Which of these 9 selenium-doped crystals that contain phosphorus has a change in volume per atom of -1.5 %, within 0.1 %? The change in volume per atom is calculated for one candidate at a time with LDA in CP2K. We have the distance to the site's neighbours for all candidates from earlier calculations. They are listed here.

\begin{tabular}{lrrr}
\hline
candidate & crystal structure & defect & mean distance to neighbours (Å) \\
\hline
In3AsPN & P3m1 & Se-doped, cell of 24 atoms & 2.651 \\
VInP2I2 & P-6m2 & Se-doped, cell of 24 atoms & 2.662 \\
In2PTe & R-3m & Se-doped, cell of 28 atoms & 2.879 \\
P & Cmce & Se-doped, cell of 24 atoms & 2.420 \\
In3AsP2 & Pmm2 & Se-doped, cell of 24 atoms & 2.706 \\
In2AsP & P3m1 & Se-doped, cell of 36 atoms & 2.723 \\
SiPCl & Cc & Se-doped, cell of 30 atoms & 2.272 \\
Al4AsP3 & Pm & Se-doped, cell of 32 atoms & 2.521 \\
GaP & zinc blende & Se-doped, cell of 32 atoms & 2.502 \\
\hline
\end{tabular}

We can use a trend seen before in selenium-doped crystals that contain phosphorus: a larger distance to the site's neighbours mostly comes with a larger change in volume per atom. It points to the next candidate.

Candidate one is Se-doped In3AsP2, which gives 2.3 %.

The last result sits above the target. Next comes Se-doped SiPCl, with its smaller distance to the site's neighbours of 2.272 Å, and it gives -3.5 %.

By a linear estimate, the target needs a distance to the site's neighbours of about 2.422 Å. Among the remaining crystals, Se-doped P is closest at 2.420 Å. Its result is -1.5 %.

That fits the target of -1.5 %. The crystal is found after three runs.